For Hf3Ti3N4O6 (Cm), I searched for the biaxial strain in the (001) plane that gives a volume per atom of 12.331 Å³ within 0.030 Å³, using PBEsol in VASP. The setting can only take the values -1.2, 0, +1.2 and +2.4 %.

The initial calculation at 0 % gives 12.509 Å³. The last value is too high, and stretching a crystal usually gives it more volume. The next setting is therefore -1.2 %, with a result of 12.318 Å³. This meets the target within the tolerance. Total: two runs. Interpolated between the runs, 12.331 Å³ exactly corresponds to about -1.12 %.